Identifying a crystal with a chosen Debye temperature among crystals that contain niobium

Among 11 crystals that contain niobium, the aim is a Debye temperature of 734.11 K (tolerance 10.00 K). Candidates are calculated one by one using PET-OMAD-S in UPET. The candidates and their mean nearest-neighbour distance, as obtained in earlier calculations, are:

```
candidate    structure  mean nearest-neighbour distance (Å)
TiTaNbN3          Amm2                                 2.17
HfTaNb2N4         P2/m                                 2.19
Li2NbVO6           R-3                                 1.90
Nb3C2           P4/mbm                                 2.29
Ta5NbC3           P31m                                 2.18
TaNbSi            P3m1                                 2.52
Ta3NbSe6            Pm                                 2.56
Ta5NbRu6          C2/m                                 2.69
TaNb2C3          P-3m1                                 2.22
Zr2Nb2CN3         P4mm                                 2.19
Ti3Ta2Nb2N7        R3m                                 2.14
```

For crystals that contain niobium, a lower Debye temperature has mostly been found together with a larger mean nearest-neighbour distance, and the selection relies on this.

For Ta5NbC3, the first candidate, the Debye temperature comes out as 381.10 K.

This is too low, so a crystal with a smaller mean nearest-neighbour distance follows: Li2NbVO6, with 1.90 Å. It gives 732.16 K.

This is the crystal sought, and the search ends after two runs.